# Search over pressure for a target mean nearest-neighbour distance of SrO (rock salt)

I wanted to find the pressure at which the mean nearest-neighbour distance of SrO (rock salt) reaches 2.550 Å, within 0.005 Å, using PET-OMAD-S calculations in UPET. I can only run calculations at the following settings: 0, 3, 6 and 12 GPa.

Starting point: 0 GPa, result 2.562 Å. The last value was too high. Because pressure usually brings the atoms closer together, I chose 6 GPa for the next run, and it gave 2.512 Å.

Since 0 GPa and 6 GPa bracket the target, I tried 3 GPa, between them, and got 2.535 Å. This search stops without a setting that meets the tolerance. The target of 2.550 Å falls between the results of the adjacent settings 0 GPa and 3 GPa, and neither is close enough. The best available is 0 GPa, which gave 2.562 Å. A linear estimate between them places the target at about 1.3 GPa.